We sought the pressure at which the lattice parameter c of NiAs (NiAs type) reaches 4.99 Å within 0.01 Å, using PET-OMat-S calculations in UPET 0.3.1. Calculations are available only at the following settings: 0, 2.5, 5, 7.5 and 10 GPa.

An initial calculation at 10 GPa yields 4.97 Å. Because pressure usually shortens the lattice parameters, a value that is too low indicates on which side the target lies. The next run was therefore made at 5 GPa and yielded 5.02 Å. Drawing a straight line through the two most recent runs gives an estimate of about 8.0 GPa. The nearest setting available is 7.5 GPa, which yields 4.99 Å. The result is within the tolerance, so no further runs were required.

For reference, all calculations are collected below in the sequence in which they were carried out.

| pressure (GPa) | c (Å) |
|---|---|
| 10 | 4.97 |
| 5 | 5.02 |
| 7.5 | 4.99 |